The question is which of 14 crystals that contain bismuth has a maximum zone-centre phonon frequency without LO shift of 134.1 cm⁻¹, within 30.0 cm⁻¹. I calculate the maximum zone-centre phonon frequency without LO shift with PBEsol in VASP, one candidate at a time. Here is the known mean atomic mass of every candidate.

\begin{tabular}{lr}
\hline
candidate & mean atomic mass (u) \\
\hline
In2BiSbS4 (C2/m) & 86.08 \\
SrMg2Bi2 (P-3m1) & 110.84 \\
Ca3Ag3BiP2 (P-6) & 79.42 \\
SrLiHfBiO6 (F-43m) & 57.80 \\
Ba2BiAsO6 (Fm-3m) & 65.46 \\
AlGaIn2Bi2As2 (Pmm2) & 111.77 \\
Ag2HgBi (F-43m) & 156.33 \\
LiPd2Bi (Heusler) & 107.19 \\
AlIn2Bi3 (P3m1) & 147.26 \\
MgTlBi (P4/nmm) & 145.89 \\
CuBiSeO (P4/nmm) & 91.87 \\
AlGaBiAs (I2\_12\_12\_1) & 95.15 \\
LuAl2BiO6 (Fm-3m) & 53.39 \\
MgInBi (P4/nmm) & 116.03 \\
\hline
\end{tabular}

I let earlier results for crystals that contain bismuth guide the choice. In those, the maximum zone-centre phonon frequency without LO shift is mostly lower where the mean atomic mass is higher. For SrLiHfBiO6, the first candidate, the maximum zone-centre phonon frequency without LO shift comes out at 830.5 cm⁻¹. Too high, so I move to a higher mean atomic mass. Ag2HgBi has 156.33 u and comes out at 77.5 cm⁻¹. A straight line through the last two results puts the target at a mean atomic mass of about 148.92 u. Of the crystals left, AlIn2Bi3 comes nearest (147.26 u), and it gives 269.7 cm⁻¹. After three runs, the search ends without a match. The results so far and the rule behind the search point to a crystal with a mean atomic mass between 147.26 u and 156.33 u, but none of the untried candidates lies in that range. The closest value comes from Ag2HgBi, at 77.5 cm⁻¹.